Task for ScGa2InO6 (R3): tune the biaxial strain in the (0001) plane until the density hits 5.70 g/cm³, within 0.01 g/cm³. All runs use PBE in VASP 6.6.1. The setup allows runs at -1.5, -0.75, 0, +0.75 and +1.5 % and at no other settings.

We begin with 0 %, which yields 5.79 g/cm³.
The current value is too high. Because stretching a crystal usually lowers its density, the search continues with +1.5 % and gets 5.69 g/cm³.
This meets the target of 5.70 g/cm³, so no further runs are needed.